### Choosing from films that contain gallium on the basis of ionisation energy

Among 11 films that contain gallium, one is sought whose ionisation energy lies within 0.030 eV of 5.438 eV. The ionisation energy is obtained candidate by candidate from PBEsol calculations in GPAW.

For each candidate, the mean nearest-neighbour distance has already been calculated. The values are as follows.

| candidate | crystal structure | film | mean nearest-neighbour distance (Å) |
|---|---|---|---|
| Al2Ga3Sb4As(010) | Cm | 8.6 Å | 2.569 |
| AlGaS3(010) | C2/m | 3.6 Å | 2.233 |
| AlGa3Sb4(11-20) | P3m1 | 10.8 Å | 2.632 |
| Al2GaAs3(100) | I-4m2 | 6.0 Å | 2.452 |
| Ga3SbAs2(100) | Imm2 | 6.2 Å | 2.490 |
| GaTlTe2(101) | I4/mcm | 10.5 Å | 2.755 |
| GaCuTeSe(010) | Cc | 4.1 Å | 2.399 |
| Al2Ga3As5(010) | Cm | 8.1 Å | 2.445 |
| Ga3InAs4(010) | Cm | 8.2 Å | 2.463 |
| GaAgTe2(110) | I-42d | 6.7 Å | 2.608 |
| AlGa2In2As5(010) | Cm | 4.1 Å | 2.452 |

Among films that contain gallium, a larger mean nearest-neighbour distance has mostly gone with a lower ionisation energy in earlier results, and the choice is guided by this. Starting with Ga3SbAs2(100), one obtains 4.884 eV. With the result below the target, AlGaS3(010) follows, having a mean nearest-neighbour distance of 2.233 Å, which is smaller. Its result is 5.663 eV. The value lies above the target, so GaCuTeSe(010), whose mean nearest-neighbour distance of 2.399 Å is larger, is calculated next, giving 5.341 eV. The mean nearest-neighbour distance of the wanted crystal should lie between 2.233 Å and 2.399 Å, on the evidence of the results so far and the rule behind the search. No untried candidate is to be found there, so the search stopped after three runs. The nearest result was 5.341 eV, for GaCuTeSe(010).